Using VASP with r2SCAN, candidates from 8 crystals that contain boron are calculated one by one until the effective hole mass matches 0.25 mₑ within 0.04 mₑ.

The table below lists the band gap of every candidate, taken from earlier calculations.

```
candidate   structure  band gap (eV)
Al2GaB3P6        P3m1          0.690
AlGaB2N4           Cm          4.481
B2TeC           I-42d          0.450
InAg2BSe4         I-4          0.922
Sc2Al3B3N8         Pm          2.540
YAlBN3           P3m1          1.947
YScBN3           C2/m          0.688
In3BAs2P2        Pmm2          0.297
```

Among crystals that contain boron, earlier results show that a larger band gap mostly goes with a larger effective hole mass. We use this to choose the next candidate.

As a first candidate, YScBN3 gives 1.17 mₑ.

That is too high, so the next candidate should have a smaller band gap: In3BAs2P2, with 0.297 eV. It gives 0.08 mₑ.

Next, a linear estimate from the last two results gives a band gap of about 0.358 eV, so B2TeC (0.450 eV) is calculated. It gives 0.37 mₑ.

After three runs, the search stops without a match. The results so far and the rule behind the search say that the wanted crystal should have a band gap between 0.297 eV and 0.450 eV. None of the untried candidates falls in that range. The closest result was that of B2TeC, with 0.37 mₑ.